Calculations with r2SCAN in the unnamed plane-wave code were used to find at which share of W replaced by Mo the density of WN (WC type) came to 12.39 g/cm³, within 0.40 g/cm³. The available settings were limited to 0, 25, 50, 75 and 100 %, and no runs were made at other values.

A first calculation at 0 % yielded 16.13 g/cm³. The value from the first run was too high, and that run had already used a setting at the limit of the range. This left settings on one side only. The run with 25 % gave 14.37 g/cm³. A linear estimate from the last two runs gave about 53 %, and the calculation was therefore made at 50 %, the nearest setting, yielding 12.60 g/cm³. The target of 12.39 g/cm³ was thereby met within the tolerance, and the search ended after three runs.